For Hf2TaSe6 (single layer), which biaxial strain in its plane brings the film height to 3.193 Å, within 0.005 Å? We calculate it with PBE, using GPAW 26.7.0. Any run has to use one of 0, +0.8, +1.6 and +3.2 %. Settings in between are not available.

The first run, at 0 %, gives 3.244 Å. The first run used an end of the available range and gave a value above the target. Only settings on one side remain, so +0.8 % is run next. It gives 3.217 Å. A straight line through the last two runs reaches the target at about +1.51 %. The nearest available setting is +1.6 %, and it gives 3.190 Å. The result matches 3.193 Å within the tolerance, which ends the search after three runs.